Target: a band gap of 3.073 eV within 0.100 eV, among 9 crystals that contain silicon. Each candidate is calculated in turn with RPBE in GPAW 26.7.0. The structures used had been relaxed with PBE. Candidates and their known mean atomic mass:

| candidate | mean atomic mass (u) |
|---|---|
| NbSi2O6 (C222) | 27.2 |
| NbMoSi4 (Cmmm) | 50.2 |
| Si5Sn (Amm2) | 43.2 |
| SiPbC2 (R3m) | 64.8 |
| TiSiC2 (P6_3mc) | 25.0 |
| HfNiSi2Ge2 (F222) | 73.1 |
| SiO2 (Cc) | 20.0 |
| Ni3RuSi8 (Pm-3m) | 41.8 |
| Si5GeSnC5 (R3) | 32.7 |

The search is guided by earlier results for crystals that contain silicon: where the mean atomic mass is higher, the band gap is mostly smaller. First candidate: NbSi2O6, 0.000 eV. Below the target, so a lower mean atomic mass is tried next. SiO2, at 20.0 u, gives 6.370 eV. A straight line through the last two results puts the target at a mean atomic mass of about 23.7 u. Nearest among those left is TiSiC2 (25.0 u), giving 1.038 eV. The results and the search rule point to a mean atomic mass between 20.0 u and 25.0 u. No untried candidate falls inside that range, so the search stops here. The closest was TiSiC2, at 1.038 eV.